**Finding the pressure that gives ZrO2 (P4_2/nmc) a target maximum zone-centre phonon frequency without LO shift**

This search asks at which pressure the maximum zone-centre phonon frequency without LO shift of ZrO2 (P4_2/nmc) reaches 662.86 cm⁻¹, within 2.00 cm⁻¹. PBEsol calculations in Quantum ESPRESSO answer it. For this question, the data set offers runs at 0, 2.5, 5 and 7.5 GPa and nowhere else.

The first run, at 0 GPa, gives 640.60 cm⁻¹. The search opens at the extreme setting, and the result falls short of the target. Settings on one side are all that is left, and the next run, at 2.5 GPa, yields 652.70 cm⁻¹.

Drawing a straight line through the last two results, we expect the target at about 4.6 GPa. The run at 5 GPa, the nearest option, yields 664.15 cm⁻¹. This value falls within the tolerance of the target, so the search ends here after three runs.